Setting the mean nearest-neighbour distance of BaCO3 (Pnma) by varying the thickness of a film with (001) faces

Calculations with LDA in VASP are used to find the thickness of a film with (001) faces at which the mean nearest-neighbour distance of BaCO3 (Pnma) equals 1.557 Å within 0.001 Å. The choice is limited to 4.4, 8.9, 13.3 and 17.7 Å, since calculations are possible at these settings and at no others.

The first run, at 4.4 Å, gives 1.551 Å.
Since the first run already used an end setting and fell short, the remaining candidates all lie on one side of it. Of these, 8.9 Å was tried next and gave 1.557 Å.
This is within the tolerance. The search is complete after two runs.